# The electron affinity of films that contain sulfur and a search for a target value

The question here is which of 10 films that contain sulfur has an electron affinity of 2.40 eV, within 0.08 eV. The electron affinity is calculated one candidate at a time with PBEsol in GPAW 26.7.0.

For each candidate, the band gap has been calculated before, and the values are given in the table below.

```
candidate       crystal structure    film  band gap (eV)
SnS2(110)                   I-42d   7.8 Å          1.564
Zn2HgSeS2(100)               Imm2   5.9 Å          1.642
GaCuS2(110)                 I-42d  11.3 Å          1.276
YCuSO(11-20)                  R3m   7.6 Å          1.666
Al2CS(11-20)                  R3m   5.2 Å          0.000
GaCuSeS(010)                   Cc  15.4 Å          0.917
Cd2HgSe2S(100)               Imm2   4.3 Å          1.543
In2CS(11-20)                  R3m   3.8 Å          1.056
CsSO2F(010)                  Pnma   9.5 Å          4.038
Sn3Se2S(10-10)              P-3m1  10.8 Å          0.204
```

Earlier results for films that contain sulfur show that those with a larger band gap mostly have a lower value of the electron affinity. This was used to guide the choice of candidates. The search starts with CsSO2F(010), which gives 2.28 eV. This is too low, so the next candidate has a smaller band gap: YCuSO(11-20), with 1.666 eV. It gives 2.45 eV. This result is close enough to the target of 2.40 eV, so the search ends with this crystal after two runs.